## Screening crystals that contain boron for a chosen Young's modulus

Which of 15 crystals that contain boron has a Young's modulus of 510 GPa, within 20 GPa? The Young's modulus is calculated with PBE in GPAW 26.7.0, one candidate at a time.

The table lists the formation energy of each candidate from earlier calculations.

| candidate | structure | formation energy (eV/atom) |
|---|---|---|
| BSb | wurtzite | 0.3572 |
| CaPbB4C4 | I422 | -0.0024 |
| TiMo2B6 | R-3m | -0.5793 |
| In2BP3 | I-4m2 | 0.0367 |
| CeB6 | Pm-3m | -0.5168 |
| TaNb2B6 | R-3m | -0.7160 |
| CaB6 | Pm-3m | -0.4054 |
| TaNbB2 | P4/mmm | -0.6429 |
| TiB2 | P6/mmm | -1.0557 |
| AlBSbAs | P3m1 | 0.0406 |
| LiBS2 | I-42d | -0.8086 |
| BP | zinc blende | -0.4267 |
| Zr2TaB6 | R-3m | -0.9202 |
| AlBN2 | P3m1 | -0.8895 |
| GaB2SbAs2 | P3m1 | 0.1622 |

Among crystals that contain boron, a higher formation energy mostly goes with lower values of Young's modulus, according to earlier results. The search uses this. First comes CaB6, which gives 214 GPa. Too low. Moving to a lower formation energy, the next candidate is TiB2 (-1.0557 eV/atom), which yields 579 GPa. A straight line through the last two results puts the target at a formation energy of about -0.9328 eV/atom. Of the crystals left, Zr2TaB6 comes nearest (-0.9202 eV/atom), and it gives 522 GPa. That meets the target of 510 GPa, and the search stops after three runs.